For LiMgAs (half-Heusler), I searched for the share of As replaced by Bi that gives a Young's modulus of 77 GPa within 2 GPa, using calculations with PBEsol in VASP 6.6.1. Only 0, 25, 50, 75 and 100 % could be used as settings in my runs.

The first calculation was at 50 %, and the result was 70 GPa. Since the result was too low and a single run did not show the direction, I ran a second calculation at 25 %, which gave 78 GPa. That is close enough to the target of 77 GPa, and the search ended after two runs.